The biaxial strain in the (001) plane at which YAl2 (cubic Laves) reaches a chosen volume per atom

This section determines the biaxial strain in the (001) plane for which YAl2 (cubic Laves) attains a volume per atom of 20.20 Å³, to within 0.03 Å³, using PBE calculations in VASP 6.6.1. Runs can be carried out only at -1, -0.5, 0, +0.5 and +1 %, so the answer has to be found among these settings.

The search begins at 0 %, where the result is 20.34 Å³.

So far the value is too high. Since stretching a crystal usually gives it more volume, the next setting should lie on the side that corrects this, and -1 % was chosen. It gave 20.01 Å³.

By a linear estimate from the two most recent runs, the target lies at about -0.42 %. The calculation at the nearest available setting, -0.5 %, gives 20.18 Å³.

This result lies close enough to the target, so no further runs are needed.

The following table gathers the runs described above and gives them in the order in which they were done.

```
strain (%)  volume per atom (Å³)
0                          20.34
-1                         20.01
-0.5                       20.18
```